Finding the pressure that gives NbMoSnSe6 (P3m1) a chosen lattice parameter a

At what pressure does NbMoSnSe6 (P3m1) reach a lattice parameter a of 3.514 Å, to within 0.005 Å? Calculations with rev-vdW-DF2 in VASP answer this. Any answer must be taken from the settings that can actually be run, which are 0, 2, 4 and 8 GPa.

The first run, at 0 GPa, gives 3.574 Å.

So far the result is too high, and we know that pressure usually shortens the lattice parameters. That points to 2 GPa as the next setting. It gives 3.543 Å.

A straight line through the last two runs reaches the target at about 3.9 GPa. The nearest available setting is 4 GPa, which gives 3.515 Å.

That is close enough to the target of 3.514 Å, and the search stops after three runs.